## A crystal with a chosen volume per atom among crystals of three elements

Among 10 crystals of three elements, one with a volume per atom of 11.96 Å³ is sought. The tolerance is 0.50 Å³. Candidates are calculated one after the other with PBE in SIESTA. For all candidates, the mean atomic mass is known in advance. The values follow.

| candidate | structure | mean atomic mass (u) |
|---|---|---|
| Sc3Te3N | P-62m | 76.0 |
| Na4BrF3 | Pm-3m | 28.6 |
| YIr2Si2 | I4/mmm | 105.9 |
| Sc3In2N5 | C2/m | 43.5 |
| ScIn2N3 | P-3m1 | 52.8 |
| NbSbO4 | Cmmm | 46.4 |
| CsGeI3 | P4/mbm | 117.2 |
| YSc6N7 | C2/m | 32.6 |
| CoAuSe2 | R3m | 103.5 |
| Ca3PbO | Pm-3m | 68.7 |

Earlier results cover crystals of three elements. In them, a larger volume per atom usually accompanies a higher mean atomic mass. That trend guides which candidate comes next.

First candidate: YIr2Si2. The calculation gives 16.71 Å³.

The result is above the target. So a crystal with a lower mean atomic mass comes next: CoAuSe2, at 103.5 u. It yields 21.68 Å³.

For CoAuSe2, the value went the wrong way. The rule of thumb failed here. The mean atomic mass alone does not decide. The search continues. Since the value is too high, we choose Ca3PbO, whose mean atomic mass is lower, at 68.7 u. Its result is 23.20 Å³.

The value for Ca3PbO lies further off than before. Other things besides the mean atomic mass matter. The search proceeds. To bring the result down, YSc6N7 was tried, having a lower mean atomic mass of 32.6 u. It gives 12.01 Å³.

This crystal is the one sought. The search ends.